# Search among crystals of space group P2/m for a given formation energy

Which of the 12 crystals of space group P2/m reaches a formation energy of -0.81 eV/atom, within 0.03 eV/atom? To answer this, MACE-MPA-0+D3(BJ) calculations in MACE 0.3.16 are run for one candidate at a time. Each candidate's mean nearest-neighbour distance, known from earlier calculations, appears in the following table.

```
candidate    mean nearest-neighbour distance (Å)
BaSrBi4O12                                2.1992
LiInBi8Te14                               3.0503
AgSbH4O4                                  1.2533
GeSn3Se8                                  2.6644
Sb4Te5Se                                  3.0072
BiSbTe2Se                                 3.0080
AgAsH4O4                                  1.2365
ZrSn3S8                                   2.5674
AgBiH4O4                                  1.2619
LiCu7O4                                   1.8256
ZrSnS4                                    2.5690
ScSbTe3                                   2.9107
```

Guiding the choice is a trend seen in earlier results for crystals of space group P2/m, where a larger mean nearest-neighbour distance mostly goes with a higher formation energy.

The search opens with BaSrBi4O12, which gives -1.59 eV/atom. This is too low, so a crystal with a larger mean nearest-neighbour distance is next: BiSbTe2Se, with 3.0080 Å. It gives -0.27 eV/atom. Linear estimation from the last two results suggests a mean nearest-neighbour distance of about 2.6771 Å. With 2.6644 Å, GeSn3Se8 is the nearest candidate left. It yields -0.35 eV/atom. With the result too high, ZrSn3S8 is chosen for its smaller mean nearest-neighbour distance of 2.5674 Å. It yields -0.80 eV/atom. This crystal is the one the search was looking for, found after four runs.